The question is which of 16 crystals that contain potassium has a density of 4.15 g/cm³, within 0.20 g/cm³. Candidates were calculated one after another with PBE using VASP 6.6.1.

For all candidates, the mean atomic mass is known in advance, as listed below.

| candidate | structure | mean atomic mass (u) |
|---|---|---|
| KZnF3 | cubic perovskite | 32.3 |
| K2Nb2O | P6/mmm | 56.0 |
| K2Sm | P1 | 76.2 |
| KSi3I | P4mm | 50.1 |
| K4I3Br | Pm-3m | 77.1 |
| KIr3 | Im-3m | 153.9 |
| KCl | P4/mmm | 37.3 |
| KH3 | Cu3Au type | 10.5 |
| KBr | Immm | 59.5 |
| KC | zinc blende | 25.6 |
| K3RuW | P4/mmm | 80.4 |
| KMgPd3 | cubic perovskite | 76.5 |
| KRuP3 | cubic perovskite | 46.6 |
| KFeO2 | P-3m1 | 31.7 |
| K3Sc | Cu3Au type | 40.6 |
| KEu3 | Cu3Au type | 123.7 |

The selection was guided by earlier results for crystals that contain potassium, in which a higher mean atomic mass is mostly accompanied by a higher density.

The search was begun with KIr3, for which 13.10 g/cm³ was obtained. A crystal with a lower mean atomic mass was needed after this high value, and KCl, at 37.3 u, was calculated, giving 2.19 g/cm³. The two most recent results, joined by a straight line, point to a mean atomic mass of roughly 58.2 u. KBr, with 59.5 u, is the nearest remaining candidate, and its calculation gave 2.61 g/cm³. Drawing a straight line through the last two results gives a mean atomic mass of about 140.9 u. Calculation of KEu3, the nearest remaining candidate at 123.7 u, yielded 4.20 g/cm³. The result matches the target of 4.15 g/cm³, and the search among the crystals was ended.